# Locating a target work function among films that contain silicon

Calculations with PBE in VASP 6.6.1, one candidate at a time, are to find which of 14 films that contain silicon has a work function of 3.58 eV within 0.06 eV. For each candidate the mean nearest-neighbour distance is known from earlier calculations and appears in the following table.

\begin{tabular}{lrrr}
\hline
candidate & crystal structure & film & mean nearest-neighbour distance (Å) \\
\hline
NiSi(001) & P2\_13 & 6.8 Å & 2.32 \\
YbZrSi2(010) & Amm2 & 4.1 Å & 2.61 \\
CoSi2(111) & fluorite & 12.4 Å & 2.30 \\
TaMnSi4(100) & C2/m & 11.7 Å & 2.48 \\
TiNiSi4(11-20) & R-3m & 5.5 Å & 2.35 \\
Ni2SiGe(100) & Pmn2\_1 & 10.2 Å & 2.30 \\
Ta3Si5Ge(001) & C2 & 19.9 Å & 2.57 \\
CoAgSi2(010) & Pmn2\_1 & 19.5 Å & 2.36 \\
Co2NiSi6(11-20) & P-3m1 & 3.8 Å & 2.29 \\
ZrSiGe(010) & Fdd2 & 9.1 Å & 2.61 \\
TiCoSi(001) & Pnma & 3.4 Å & 2.34 \\
Ni3SiGe2(100) & – & 8 Å, Si at the surface & 2.33 \\
LaPt2SiGe(100) & P4/nmm & 6.5 Å & 2.60 \\
CoAuSi2(010) & Pmn2\_1 & 11.0 Å & 2.34 \\
\hline
\end{tabular}

Among films that contain silicon, a larger mean nearest-neighbour distance has mostly come with a smaller work function in earlier results, which guides the selection.

1. The first candidate is CoAuSi2(010), with a work function of 4.80 eV.
2. Too high. Moving to a larger mean nearest-neighbour distance, the next candidate is YbZrSi2(010) (2.61 Å), which gives 3.56 eV.

The result meets the target of 3.58 eV within the tolerance, so this is the crystal sought.